### How the band gap of AlInO3 (R3c) responds to share of Al replaced by Ga

We seek the share of Al replaced by Ga for which the band gap of AlInO3 (R3c) equals 1.9 eV within 0.1 eV. The calculations are done with PBE using the unnamed plane-wave code. The set of possible settings was limited to 0, 25, 50, 75 and 100 %.

A first calculation at 100 % returns 1.5 eV. Since the first setting lies at one end of the range, a result that is too low leaves only one side open. The search moves to 50 %. This run gives 2.0 eV. The result is within the tolerance. No further runs are needed. By interpolation, the setting for exactly 1.9 eV is about 60.0 %.